We want to find the biaxial strain in the (0001) plane at which Zr2Hf2C3N (R-3m) has a strain normal to the plane of -0.73 %, give or take 0.10 %. To get there we run PBEsol calculations in VASP. The list of possible settings is short: -2.4, -1.2, +1.2 and +2.4 %. Nothing outside that list can be run.

First we try -2.4 %. The result is 1.38 %. The result is too high. It helps to recall that a crystal that is stretched in a plane usually gets thinner across it. Following that, we try +1.2 %, which gives -0.66 %. That is within the tolerance, and the search stops after two runs.